**Finding the right volume per atom among crystals that contain tin**

The aim here is to find, among 11 crystals that contain tin, one with a volume per atom of 14.5 Å³ to within 0.6 Å³. Each candidate is calculated in turn using RPBE in VASP.

Each candidate's mean atomic mass is known in advance, as the following table shows.

| candidate | structure | mean atomic mass (u) |
|---|---|---|
| HfRuSn2O6 | P4/mmm | 61.3 |
| Sr2HfSnO6 | P4/m | 56.8 |
| ZrHfSn2O6 | P4/mmm | 60.3 |
| Ti2SnO6 | C222 | 34.5 |
| Si6SnC | P-42m | 37.4 |
| RuSn2 | rutile | 112.8 |
| Ni4Si3Sn | R3 | 54.7 |
| SiGe2Sn | R3m | 73.0 |
| Si3Sn2Pb3 | P3m1 | 117.9 |
| TiSnO4 | Cmmm | 38.4 |
| ZrHfGeSnO8 | I-4 | 49.1 |

Earlier work on crystals that contain tin suggests a helpful rule for them: where the mean atomic mass is higher, the volume per atom is mostly larger as well. This guides the choice.

1. The search opens with Si3Sn2Pb3, and its volume per atom is 33.3 Å³.
2. Too high, so a lower mean atomic mass is called for. The next choice is ZrHfGeSnO8, at 49.1 u, and it yields 11.5 Å³.
3. From a linear estimate based on the last two results, the target lies at a mean atomic mass of about 58.6 u. Among those left, ZrHfSn2O6 is nearest (60.3 u) and gives 14.6 Å³.

This is the crystal we were looking for, so the search stops here.